At which biaxial strain in the (100) plane does Rb2MnSe2 (Ibam) attain a volume per atom of 35.163 Å³ within 0.070 Å³? I address this question with PET-OMat-S in UPET 0.3.1. Calculations were feasible at -1.2, 0, +1.2 and +2.4 % and at no other setting.

A first calculation at 0 % results in 34.251 Å³. At this point my result was too low. It is known that stretching a crystal usually gives it more volume, so the next setting I chose was +2.4 %, and it yielded 35.164 Å³. With 35.164 Å³ at +2.4 %, the target of 35.163 Å³ is reached after two runs.